## Target density for Ba3WS6 (Fm-3m): search over pressure

This search targets a density of 4.68 g/cm³, within 0.02 g/cm³, for Ba3WS6 (Fm-3m), varying the pressure. All runs use PBEsol in VASP. Calculations are available only at the following settings: 0, 1.5, 3 and 4.5 GPa.

The first run, at 3 GPa, gives 4.91 g/cm³.
It is known that pressure raises the density. As the value was too high, the search moved to 1.5 GPa, and the result was 4.79 g/cm³.
The linear estimate from the last two runs is about 0.1 GPa. The run is made at 0 GPa, the nearest available setting, and gives 4.67 g/cm³.
This is within the tolerance, and the search was stopped after three runs.

All runs are collected in the following table in the order of execution.

```
pressure (GPa)  density (g/cm³)
3                          4.91
1.5                        4.79
0                          4.67
```